**Finding the pressure at which Rh (fcc) reaches a target mean nearest-neighbour distance**

At which pressure does the mean nearest-neighbour distance of Rh (fcc) reach 2.681 Å, within 0.003 Å? We answer this with MEAM calculations in LAMMPS. The choice is limited to 0, 5, 10 and 15 GPa. A run at a setting in between is not possible.

The first run, at 0 GPa, gives 2.687 Å.

So far the result is too high. Because pressure usually brings the atoms closer together, the next setting is 5 GPa. It gives 2.671 Å.

So none of the available settings works. The results for the neighbours 0 GPa and 5 GPa enclose 2.681 Å, yet both lie outside the tolerance. The nearer one is 0 GPa, with 2.687 Å. A straight line through both results reaches 2.681 Å near 1.9 GPa.